We ask at which share of As replaced by P the volume per atom of GaAs (zinc blende) reaches 23.832 Å³ within 0.100 Å³, and answer this with SevenNet-l3i5 calculations in SevenNet 0.13.0. We compute this quantity only at 0, 25, 50, 75 and 100 %.

Starting at 75 %, we obtain a value of 21.423 Å³. This is too low, and a single run does not show which way to go, so we add a second run at 100 %, which gives 20.857 Å³. We reverse direction and run at 25 %, because the last step led away from the target, and obtain 22.905 Å³. This moves toward the target without reaching it. A further step to 0 % gives 23.800 Å³. This meets the target: 0 % gives 23.800 Å³.

The table below lists all runs described above in the order in which we performed them.

```
share replaced (%)  volume per atom (Å³)
75                                21.423
100                               20.857
25                                22.905
0                                 23.800
```